Among 15 crystals of space group P-6 that contain nitrogen, one is sought whose density lies within 0.200 g/cm³ of 9.875 g/cm³. Each candidate is calculated in turn with PET-OMat-S in UPET 0.3.1. For each candidate the mean atomic mass is known in advance. The table gives these values.

```
candidate   mean atomic mass (u)
Zr2HfW3N6                     83
TiTa2N3                       75
VMo2N3                        47
TaNb2V3N6                     50
TaNbCN                        75
NbMoN2                        54
ZrCrN2                        43
HfCrN2                        65
Ta2VN3                        76
Ti3Cr2MoN6                    36
ZrRuWN3                       70
ZrMoN2                        54
TaMoCN                        76
HfMoN2                        76
Ta2CrN3                       76
```

Within crystals of space group P-6 that contain nitrogen, the mean atomic mass and the density have so far tended to rise together, those with a higher mean atomic mass mostly having a higher density. This informs the selection.

The search starts with Ta2CrN3, which gives 11.805 g/cm³. Since the value lies above the target, NbMoN2 is chosen for its lower mean atomic mass of 54 u. Its result is 7.999 g/cm³. Linear estimate from the last two results: a mean atomic mass of about 65 u. The closest candidate left is HfCrN2, at 65 u, which gives 10.026 g/cm³. The crystal sought has thus been found, and the search is complete.